The question is which pressure gives MgZnO2 (P-6m2) a mean nearest-neighbour distance of 2.002 Å, within a tolerance of 0.001 Å. Each step is a calculation with rigid-ion Morse, carried out in LAMMPS. Because runs can only be performed at 0, 1.5, 3 and 4.5 GPa, the question comes down to choosing among these settings.

Starting at 0 GPa, the calculation returns 2.009 Å. It is known that pressure usually brings the atoms closer together. Since the value found so far is too high, the search shifts accordingly to 3 GPa, where the result is 1.996 Å. On a linear estimate, the target lies at about 1.6 GPa. The nearest setting that can be used is 1.5 GPa, and it gives 2.002 Å. This is within the tolerance of the target value, so no further runs are needed.